**Adjusting pressure to reach a chosen volume per atom in KF (rock salt)**

The question is at which pressure the volume per atom of KF (rock salt) comes to 14.653 Å³, within 0.200 Å³. The runs use PBEsol in VASP. Only the settings 0, 5, 10 and 15 GPa can be computed.

Start at 0 GPa. The run gives 18.709 Å³. Result so far: too high. From physics, pressure lowers the volume per atom. The search therefore continues with 10 GPa, which gives 15.539 Å³. From the last two runs, a straight line puts the target at about 12.8 GPa. At 15 GPa, the closest setting, the run gives 14.692 Å³. This matches 14.653 Å³ within the tolerance. The search stops after three runs.